I sought the strain along [110] under uniaxial stress at which the minimum direct gap of SrC2 (I4/mmm) reaches 2.052 eV within 0.009 eV, using PBEsol calculations in SIESTA. Calculations can be carried out only at the following settings: -3, -1.5, 0, +1.5 and +3 %.

I started the search at 0 %, which gave 2.219 eV. The result is too high, but one point cannot show the direction of change, so I added a run at +1.5 %. This gave 2.221 eV. This step went the wrong way, so the next run used -3 %, on the opposite side. It gave 2.050 eV. With this value inside the tolerance, I stopped the search after three runs in total.